Here we look for a crystal among 11 crystals that contain cadmium with a band gap of 0.4 eV, within 0.1 eV, calculating the band gap with PBEsol in Quantum ESPRESSO candidate by candidate. The table below lists the mean nearest-neighbour distance of each candidate, taken from earlier calculations.

<table>
<tr><th>candidate</th><th>structure</th><th>mean nearest-neighbour distance (Å)</th></tr>
<tr><td>Cd2Ge2N3Cl3</td><td>R3</td><td>2.1259</td></tr>
<tr><td>Zn3CdHgSe5</td><td>Imm2</td><td>2.4872</td></tr>
<tr><td>ZnCd5Se6</td><td>R3</td><td>2.5539</td></tr>
<tr><td>Al2CdSO3</td><td>R-3m</td><td>2.0554</td></tr>
<tr><td>CdSb</td><td>Pbca</td><td>2.7984</td></tr>
<tr><td>MgCd2O3</td><td>P-3m1</td><td>2.2460</td></tr>
<tr><td>Zn3CdSe2S2</td><td>Cmm2</td><td>2.3886</td></tr>
<tr><td>ZnCdHg2Te4</td><td>Pmm2</td><td>2.7275</td></tr>
<tr><td>ZnCd3TeSe3</td><td>P3m1</td><td>2.5881</td></tr>
<tr><td>CdSiO3</td><td>C2/m</td><td>1.8517</td></tr>
<tr><td>ZnCd4Se2S3</td><td>Imm2</td><td>2.4708</td></tr>
</table>

Earlier results for crystals that contain cadmium show that those with a larger mean nearest-neighbour distance mostly have a smaller band gap, which helps guide the choice.

A first calculation for Zn3CdSe2S2 yields a band gap of 1.2 eV. That is above the target. Next comes CdSb, with a larger mean nearest-neighbour distance of 2.7984 Å, and it gives 0.0 eV. From a straight line through the last two points, the target corresponds to a mean nearest-neighbour distance of roughly 2.6618 Å. Among the remaining crystals, ZnCdHg2Te4 with 2.7275 Å comes closest. It gives 0.0 eV. Too low. Moving to a smaller mean nearest-neighbour distance, the next choice is Zn3CdHgSe5 (2.4872 Å), which yields 0.4 eV. That is close enough to 0.4 eV, which makes this the crystal the search was after.